Which biaxial strain in the (11-20) plane gives the wanted minimum direct gap for ZnCd7S8 (P3m1)

The minimum direct gap of ZnCd7S8 (P3m1) should come to 1.079 eV, within 0.010 eV. I search over the biaxial strain in the (11-20) plane, with PBEsol in GPAW. My choice is limited to -0.8, 0, +0.8 and +1.6 %.

I begin with 0 % and get 1.109 eV.

Too high, direction unknown. I try +0.8 % and get 1.044 eV.

I found no setting within the tolerance. Between the neighbours 0 % and +0.8 % the result passes 1.079 eV, at about +0.37 % if I draw a straight line. The nearer of the two is 0 %, with 1.109 eV.